For Na4MnSN2 (P4/mmm), the density should reach 3.05 g/cm³, within 0.01 g/cm³. The task is to find the pressure at which this happens. Each run is an r2SCAN calculation in VASP 6.6.1. The calculations can only be done at 0, 1.5, 3, 4.5 and 6 GPa.

At 0 GPa, the first run gives 2.85 g/cm³. So far the result is too low. Since pressure raises the density, the next setting should be 1.5 GPa. The run with 1.5 GPa gives 2.93 g/cm³. The last change helped, but the target is still not met. The next setting, 3 GPa, goes further in the same direction. It gives 2.99 g/cm³. Following a straight line through the last two points, the target lies near 4.5 GPa. The next run is therefore at 4.5 GPa. It gives 3.05 g/cm³. The result matches 3.05 g/cm³ within the tolerance. So the search stops after four runs.